The question is which of 10 films that contain silicon has an ionisation energy of 9.123 eV, within 0.100 eV. The ionisation energy is calculated for one candidate at a time with HSE06@PBE in GPAW. All structures had been relaxed beforehand, with PBE.

From earlier calculations, the following values of band gap are available for the candidates:

```
candidate       crystal structure                              film  band gap (eV)
SiSnC2(10-10)              P6_3mc                             5.8 Å           1.07
Si5PbC6(10-10)               P31m                             4.8 Å           0.84
SiS2(110)                   I-42d                            10.0 Å           3.58
SiGe(11-20)                   R3m                  13.9 Å, H-capped           1.39
CdSiAs2(110)                I-42d                             4.2 Å           1.63
Si4F(111)                       –  13 Å, H-capped, F at the surface           1.50
SiGe2(001)                   Cmcm                  13.1 Å, H-capped           0.91
MgSiAs2(010)               Pna2_1                             4.2 Å           2.07
SiGeO4(010)                  Cmmm                            12.4 Å           3.89
MgSiN2(110)                 I-42d                             9.8 Å           3.86
```

Previous calculations on films that contain silicon mostly show a higher ionisation energy for those with a larger band gap. The search was guided accordingly.

For Si4F(111), the first candidate, an ionisation energy of 6.942 eV is calculated. With the result below the target, SiS2(110) is calculated next, as its band gap of 3.58 eV is larger. This yields 7.517 eV. Since the value is too low, a larger band gap is looked for. SiGeO4(010) (3.89 eV) is chosen and gives 9.164 eV. This crystal is therefore the one that was sought, and the search ends after three runs.